**Progress on finding a wanted density among crystals that contain lithium**

Our aim is a crystal with a density of 2.479 g/cm³, within 0.100 g/cm³, among 13 crystals that contain lithium. We calculate candidates one after the other with SevenNet-0 in SevenNet.

Below, we list the mean atomic mass of each candidate, available before the search.

```
candidate           mean atomic mass (u)
LiAgH2 (Pmn2_1)                       29
Li8HfO6 (R-3)                         22
NaLiGe4O6 (P-3m1)                     35
LiCuCl2 (R-3m)                        35
SrLiLaSn3O9 (P3m1)                    49
NaLi2AgS2 (P-4m2)                     35
Li7HfO6 (R3)                          23
Li2SiO3 (Cmc2_1)                      15
LiAlO2 (P6_3/mmc)                     16
KLi4TaO5 (P-1)                        30
Ba2LiSbO4 (P4/mmm)                    58
Li3Zn2 (R-3m)                         30
LiYbRhSb (F-43m)                     101
```

Earlier results for crystals that contain lithium show that those with a higher mean atomic mass mostly have a higher density, and this guides the choice.

The first candidate is LiYbRhSb, and its density comes out at 9.271 g/cm³. The result is too high, so we move to a crystal with a lower mean atomic mass: Li2SiO3, with 15 u. It gives 2.442 g/cm³. The search ends with Li2SiO3, which gives 2.442 g/cm³ and meets the target.